### Adjusting biaxial strain in the (001) plane to obtain a given mean nearest-neighbour distance for Sr2ZnN2 (I4/mmm)

For Sr2ZnN2 (I4/mmm), we seek the biaxial strain in the (001) plane that brings the mean nearest-neighbour distance to 2.1492 Å, allowing a deviation of 0.0010 Å. The values come from SIESTA calculations with PBE. Calculations are available at -1, 0, +1 and +2 % and at no other settings.

Starting at 0 % gives a value of 2.1414 Å. This is too low. Since a single run does not show in which direction to move, a second run is made at +2 %. It gives 2.1264 Å.

The linear estimate from the last two runs is about -1.0 %, and the nearest available setting, -1 %, yields 2.1490 Å. Here the result agrees with the target of 2.1492 Å to within the tolerance, and the search closes after three runs.